Finding a wanted bulk modulus among crystals that contain lithium

Here we go through 9 crystals that contain lithium, calculating the bulk modulus of one at a time with PET-MAD-S 1.6 in UPET, until one reaches 136 GPa within 2 GPa. Earlier calculations give the mean nearest-neighbour distance for every candidate, as listed here.

| candidate | mean nearest-neighbour distance (Å) |
|---|---|
| LiIn2BiSe2 (I-4m2) | 2.6492 |
| LiYF4 (R-3m) | 2.2215 |
| LiScNCl (R3m) | 2.2853 |
| LiCuBrCl (P3m1) | 2.3798 |
| LiAg3Br4 (C2/m) | 2.8205 |
| Li4PbSe2I2 (P4/mmm) | 2.6852 |
| Li2AlGaTe4 (I-4) | 2.6611 |
| Li2PdPt2SN8 (C2/m) | 1.8920 |
| LiBeSb (P6_3/mmc) | 2.6160 |

Earlier work on crystals that contain lithium shows that their bulk moduli mostly fall as their mean nearest-neighbour distances grow, so the mean nearest-neighbour distance of a candidate is a fair guide to its bulk modulus. For LiYF4, the first candidate, the bulk modulus is 56 GPa. Since the value is too low, we move to Li2PdPt2SN8, which has a smaller mean nearest-neighbour distance (1.8920 Å). The result is 135 GPa. So this is the crystal that matches the target of 136 GPa, and the search ends.